The aim is to find the strain along [1-100] under uniaxial stress at which TaNbCN (P3m1) has a volume per atom of 11.032 Å³ (tolerance 0.004 Å³). Calculations were run with PET-OMAD-S in UPET. The available settings are limited to -0.5, 0, +0.5 and +1 %.

The first run, at 0 %, gives 10.972 Å³.

The current value is too low, and stretching a crystal usually gives it more volume. The search therefore continued with +0.5 %, which produced 11.004 Å³.

Drawing a straight line through the last two results puts the target near +0.94 %. At +1 %, the nearest setting available, the value is 11.034 Å³.

That lies close enough to 11.032 Å³, and the search stops after three runs.

For reference, the runs are summarised below in the order in which they were performed.

```
strain (%)  volume per atom (Å³)
0                         10.972
0.5                       11.004
1                         11.034
```